The density of Si8Ge5C (R3m) as a function of biaxial strain in the (0001) plane: locating a target value

For Si8Ge5C (R3m), we look for the biaxial strain in the (0001) plane that gives a density of 3.711 g/cm³, accepting a deviation of 0.008 g/cm³. The runs are done with MACE 0.3.16 at the MACE-MPA-0 level. Each run must use one of the settings -3, -2, -1 and 0 %. Other settings are not available.

Run 1 is made at -2 %. Result: 3.657 g/cm³. Known from physics: stretching a crystal usually lowers its density. With the current value too low, the search moves to -3 % and obtains 3.707 g/cm³. With 3.707 g/cm³ at -3 %, the target of 3.711 g/cm³ is reached. In total, two runs were needed.